# The pressure at which PbTiO3 (cubic perovskite) reaches a desired maximum zone-centre phonon frequency without LO shift

At which pressure does the maximum zone-centre phonon frequency without LO shift of PbTiO3 (cubic perovskite) reach 483.4 cm⁻¹, within 4.0 cm⁻¹? Calculations with PET-OMat-S in UPET 0.3.1 answer this. We can compute the crystal only at 0, 4, 8, 12 and 16 GPa.

The first run, at 0 GPa, gives 461.3 cm⁻¹. The search starts at an extreme setting, and the value there is too low. That leaves only one direction to go. Setting 8 GPa comes next and yields 504.8 cm⁻¹. Fitting a straight line to the last two runs, we expect the target at about 4.1 GPa. The run at 4 GPa, the nearest setting, returns 482.5 cm⁻¹. This result lies close enough to the target of 483.4 cm⁻¹, and the search ends after three runs.